**Determination of the biaxial strain in the (100) plane yielding a specified density for Y2TaNbO8 (C2)**

For Y2TaNbO8 (C2), the biaxial strain in the (100) plane that brings the density to 6.845 g/cm³ within 0.010 g/cm³ was sought through calculations with PBEsol in VASP 6.6.1. Calculations can be performed only at the following settings: -2.25, -1.5, -0.75 and 0 %.

At 0 %, the first calculation yielded 6.643 g/cm³. Because stretching a crystal usually lowers its density, a value that is too low indicates on which side the next setting should lie. Accordingly, -1.5 % was tried, with a result of 6.775 g/cm³.

By a linear estimate, the target is reached at about -2.30 %. The run at the nearest setting, -2.25 %, yielded 6.844 g/cm³. This result is within the tolerance, so the search was concluded.